## Finding the biaxial strain in the (001) plane that gives Mg2C3 (Pnnm) the wanted volume per atom

Which biaxial strain in the (001) plane gives Mg2C3 (Pnnm) a volume per atom of 12.71 Å³, within 0.03 Å³? Calculations with vdW-DF in SIESTA 5.4.2 settle this. We pick the answer from -3.6, -2.4, -1.2 and 0 %, because those are the only settings we can run.

Our first run uses -2.4 % and returns 12.87 Å³. So far the result is too high. We know that stretching a crystal usually gives it more volume, so the next run uses -3.6 % and gives 12.72 Å³. The result falls within the tolerance, and we stop after two runs.